Using CP2K and LDA, we sought the biaxial strain in the (001) plane at which the band gap of Mg3ZnO4 (Pm-3m) comes to 2.02 eV, with a tolerance of 0.01 eV. The calculations are limited to -1, 0, +1 and +2 %.

First result: 2.14 eV, at 0 %. That is too high, and one run does not show which way to go, so a second run follows at +2 %. It gives 1.90 eV. A straight line through the last two runs reaches the target near +1.0 %. The nearest available setting, +1 %, gives 2.02 eV. This lies close enough to the target of 2.02 eV, and the search is complete after three runs.